The effective hole mass across crystals that contain sulfur and the search for a target value

Using LAK in VASP, we calculate the effective hole mass of 14 crystals that contain sulfur one by one until a value of 0.24 mₑ, within 0.02 mₑ, is found. Relaxation of the crystal structures had been carried out earlier, with PBEsol.

As a starting point, the table below gives the band gap of each candidate, taken from earlier calculations.

| candidate | structure | band gap (eV) |
|---|---|---|
| MgCd5SeS5 | P3m1 | 1.9 |
| SrLi4CS | P-6m2 | 0.8 |
| Ag3PS4 | Pmn2_1 | 1.8 |
| NaAg2PS4 | I-42m | 2.4 |
| Na2Zn2CS | P4mm | 1.5 |
| Cu4SO | P-43m | 1.6 |
| ZnCd5SeS5 | P3m1 | 1.7 |
| MgZn3TeS3 | P3m1 | 1.1 |
| Cd3HgTe2S2 | Cm | 0.6 |
| LiNbS3 | C2/m | 0.8 |
| Zn6TeS5 | P3m1 | 1.0 |
| TlAg2PS4 | I-42m | 2.1 |
| MgHg2S3 | Pmn2_1 | 0.9 |
| MgZn2S3 | Pmn2_1 | 3.5 |

Earlier results for crystals that contain sulfur show that those with a larger band gap mostly have a larger effective hole mass. This tendency guides the choice among the candidates. We start with MgCd5SeS5, which gives 0.53 mₑ. Since the result is too high, the next candidate should have a smaller band gap. We choose SrLi4CS, with 0.8 eV, and obtain 0.74 mₑ. The calculation for SrLi4CS does not follow the rule of thumb, since the result moves away from the target. Other factors besides the band gap matter, so we continue. With the result above the target, we continue with Cd3HgTe2S2, whose band gap is smaller at 0.6 eV. It gives 0.24 mₑ. This value agrees with the target of 0.24 mₑ within the tolerance, so this crystal is the one looked for.